Using tblite with GFN1-xTB, we look for the strain along [11-20] under uniaxial stress at which the density of W2Se3S (P-6m2) comes to 9.76 g/cm³, to within 0.01 g/cm³. Runs are possible only at -3, -2, -1 and 0 %.

The search begins at −3 %, with a result of 9.84 g/cm³. It is known that stretching a crystal usually lowers its density. With the current value too high, that points to −2 %, and the run there gives 9.76 g/cm³. This falls within the tolerance, so the search for 9.76 g/cm³ ends with two runs.